The ionisation energy of CaTe (rock salt) is to be brought to 4.17 eV, within 0.02 eV, by choosing the thickness of a film with (110) faces. Calculations use LDA in SIESTA 5.4.2. Only the settings 6.7, 11.1, 15.6 and 20 Å are available for calculation.

The first run, at 20 Å, gives 4.21 eV. At the starting setting, which lies at one end of the range, the value came out too high. All remaining candidates lie on one side of this setting. Of these, 11.1 Å was run next. Its result is 4.06 eV.

The target is bracketed by the runs at 11.1 Å and 20 Å. The run at 15.6 Å yields 4.17 eV. This is within the tolerance. The search is complete.